The task is to find the biaxial strain in the (100) plane at which Ga2In2As3N (Pm) has a density of 5.777 g/cm³. A result within 0.006 g/cm³ counts. We use PET-MAD-S 1.6 in UPET. Runs are possible at -0.5, 0, +0.5 and +1 %, and at no other setting.

We begin with a run at 0 %. It returns 5.740 g/cm³.

So far the value is too low. Since stretching a crystal usually lowers its density, the search moves to −0.5 %. That run gives 5.779 g/cm³.

This is close enough to the target of 5.777 g/cm³. We stop here.